For Ga3InSeS3 (P3m1), which strain along [0001] under uniaxial stress brings the minimum direct gap to 1.02 eV, within 0.01 eV? We calculate it with PBE+D3(BJ), using the unnamed plane-wave code. Only -3, -2, -1 and 0 % are possible settings for a run here.

Run one, at 0 %: 1.10 eV.

The first run used an end of the available range and gave a value above the target. Only settings on one side remain, so -1 % is run next. It gives 1.02 eV.

That lands within the tolerance around the target 1.02 eV, and we stop.